Volume per atom of CsAgF3 (I4/mcm) tuned by share of Cs replaced by K

Goal: a volume per atom of 17.2 Å³ (within 0.1 Å³) for CsAgF3 (I4/mcm), to be reached by adjusting the share of Cs replaced by K. All runs used PBEsol in Quantum ESPRESSO. The runs were limited to 0, 25, 50, 75 and 100 %. No other settings were possible.

Run 1 was made at 25 % and gave 16.9 Å³. Since the value was too low and one run gave no direction, the next run was placed at 50 %. Result: 16.6 Å³. The result moved away from the target, so the setting was changed to 0 %, on the other side. Result: 17.2 Å³. This result was close enough to the target of 17.2 Å³, within the tolerance, and the search was finished.